The task is to find a crystal among 14 crystals of space group Cm whose minimum direct gap is 1.73 eV. A deviation of 0.06 eV is allowed. We calculate one candidate after another with vdW-DF-C09 in SIESTA.

The formation energy of each candidate was calculated earlier. The next table gives these values.

```
candidate   formation energy (eV/atom)
Mg2SeS                         -1.4272
Ta3NbN4O4                      -2.2307
AlGa3As2P2                     -0.3849
YGa5N6                         -0.9110
YBi2SbS6                       -0.9706
Al7InAs3P5                     -0.4991
Cd4HgTe5                       -0.1943
MgZnCd2Te4                     -0.4113
AlGa5N6                        -0.9701
Ga7InAs3P5                     -0.3205
WMoTe2S2                       -0.5517
Cd2SeS                         -0.6232
Ba2SrTi3O9                     -3.5299
Ga5InN6                        -0.6834
```

Earlier data on crystals of space group Cm help here. In these, the minimum direct gap is mostly smaller where the formation energy is higher. This tells us which candidate to try.

1. We start with Al7InAs3P5. The result is 1.57 eV.
2. Too low. We move to a lower formation energy and choose Ga5InN6 (-0.6834 eV/atom). The result is 1.18 eV.
3. The value for Ga5InN6 is further from the target than before. The formation energy alone does not decide the outcome. We keep searching. We are below the target. Next is Mg2SeS, with a lower formation energy of -1.4272 eV/atom. Its result is 2.84 eV.
4. A linear estimate from the last two results points to a formation energy near -0.9298 eV/atom. The closest remaining candidate is YGa5N6 (-0.9110 eV/atom). The result is 1.71 eV.

The value agrees with 1.73 eV within the tolerance. So this crystal is the one we wanted.